Screening crystals of four elements for a target volume per atom

I ask which of 12 crystals of four elements has a volume per atom of 13.4 Å³, within 0.8 Å³, and calculate the volume per atom for one candidate at a time with MS1 in VASP.

The mean atomic mass of each candidate is already known and is listed below.

| candidate | mean atomic mass (u) |
|---|---|
| AlGaTeS2 (Cc) | 57.7 |
| CdCu2SiTe4 (I-42m) | 97.2 |
| Ga2Cu2Se3S (C2) | 66.9 |
| Sc3AlInN5 (R3m) | 34.7 |
| Si3GeN4O2 (P1) | 24.5 |
| Ga6SbAs3P2 (P3m1) | 68.9 |
| Ba2ZrTiO6 (P4/mmm) | 51.0 |
| AlGa3Te2S4 (Cm) | 62.0 |
| CdAu2SiTe4 (I-42m) | 130.6 |
| YSc3InN5 (R3m) | 40.9 |
| MgGa2Te3Se (P1) | 89.4 |
| Sc3GaInN5 (R3m) | 38.9 |

In earlier results for crystals of four elements, crystals with a higher mean atomic mass mostly had a larger volume per atom. I rely on this when picking the next candidate. Beginning with CdCu2SiTe4, I get 27.6 Å³. Since the result lies above the target, I choose a candidate with a lower mean atomic mass. It is YSc3InN5 (40.9 u), and the result is 12.4 Å³. Since the result lies below the target, I choose a candidate with a higher mean atomic mass. It is Ba2ZrTiO6 (51.0 u), and the result is 14.0 Å³. This crystal meets the target of 13.4 Å³, so the search ends here.